### The mean nearest-neighbour distance of crystals that contain germanium and the search for a target value

Which of 13 crystals that contain germanium has a mean nearest-neighbour distance of 2.35 Å, within 0.03 Å? We calculated the mean nearest-neighbour distance with PET-OMat-S in UPET, one candidate at a time.

The mean atomic mass of each candidate is known and given in the table.

| candidate | structure | mean atomic mass (u) |
|---|---|---|
| CoPdSiGe | Pmm2 | 66.5 |
| Si4GePbN8 | Pm | 36.0 |
| SiGe2Sn | Cm | 73.0 |
| Pt3IrSi2Ge2 | Pm | 122.4 |
| Ti4Ni4Si3Ge | Pm | 48.6 |
| Co6Ni2SiGe3 | P3m1 | 59.7 |
| Si2Ge5Sn | Cm | 67.3 |
| HfGeO4 | P-4m2 | 52.5 |
| Zr2TaGe6 | C222 | 88.8 |
| VGe2Sb | R3m | 79.5 |
| Ti2Pt2SiGe | P-4m2 | 97.8 |
| NiGe | zinc blende | 65.7 |
| VMoGe4 | Cmme | 72.9 |

Among crystals that contain germanium, a higher mean atomic mass mostly goes with a larger mean nearest-neighbour distance, according to earlier results. This trend guided the search.

The first candidate is Si4GePbN8. Its mean nearest-neighbour distance is 1.78 Å. The result falls short of the target. Zr2TaGe6, with its higher mean atomic mass of 88.8 u, gives 2.72 Å. A straight line through the last two results points to a mean atomic mass near 68.0 u. The nearest candidate left is Si2Ge5Sn (67.3 u), and it gives 2.44 Å. A linear estimate places the target near a mean atomic mass of 60.4 u. The closest remaining candidate is Co6Ni2SiGe3, with 59.7 u, which gives 2.36 Å. It is therefore the crystal we were looking for. The search took four runs.